# Selecting from crystals that contain indium by elastic constant C44

We now ask which of 12 crystals that contain indium has an elastic constant C44 of 52.2 GPa, within 3.0 GPa, calculating the elastic constant C44 for one candidate at a time with PET-MAD-S 1.6 in UPET.

Before starting, we list the volume per atom of each candidate, which is known from earlier calculations.

```
candidate   structure  volume per atom (Å³)
InCu2Au         P-3m1                16.146
AlIn2Sb2P       I-4m2                29.865
Ga3In2N5          R3m                13.024
In4Sb3As        P-4m2                33.219
In4SbAs2P        P3m1                29.224
AlInS3            R3c                19.520
YAl2InN4          I-4                13.264
Y2Sc2InN5      I4/mmm                13.049
Al2Ga3InN6       P31m                11.633
In3Sb2P         I-4m2                31.625
GaInP2          P-4m2                22.866
Al3GaInN5         R3m                11.623
```

Our choice is guided by earlier results for crystals that contain indium, in which a larger volume per atom mostly went along with a lower elastic constant C44.

1. Our first choice is Al2Ga3InN6, for which we obtain 93.2 GPa.
2. As the last result is too high, we pick GaInP2, whose volume per atom of 22.866 Å³ is larger, and find 52.1 GPa.

This crystal thus meets the target of 52.2 GPa within the tolerance, and the search is complete after two runs.